**Which of the crystals of space group Cm has the wanted Young's modulus**

The question is which of the 12 crystals of space group Cm reaches a Young's modulus of 63.6 GPa within 6.0 GPa. Each candidate gets its own calculation with MACE-MPA-0 in MACE. For each candidate, the volume per atom is already known from earlier calculations. The values follow.

```
candidate,volume per atom (Å³)
Ta3Si4Ge2C5,12.634
Al2GaInSb4,31.295
Al2CoPd6,14.633
MnCoPd2,14.265
Si4GeSn,24.739
Al3Ga3As2P4,21.805
Ga3B3AsN5,11.642
TiNi2Pt2Mo,14.003
FeCo3B4,7.839
LaLuTaAsO8,12.794
Al5Cu3Rh2,14.450
Y2Al3GaN6,13.106
```

For crystals of space group Cm, earlier results link volume per atom and Young's modulus. A larger volume per atom usually comes with a lower Young's modulus. The next candidate is chosen on this basis.

1. The search starts with MnCoPd2. The result is 142.0 GPa.
2. The value is too high. So the next pick is Al3Ga3As2P4, whose volume per atom is larger, at 21.805 Å³. It gives 103.7 GPa.
3. A straight line through the last two results puts the target at a volume per atom of about 29.699 Å³. Of the candidates left, Al2GaInSb4 is closest, at 31.295 Å³. It gives 59.5 GPa.

This is the crystal sought. The search took three runs.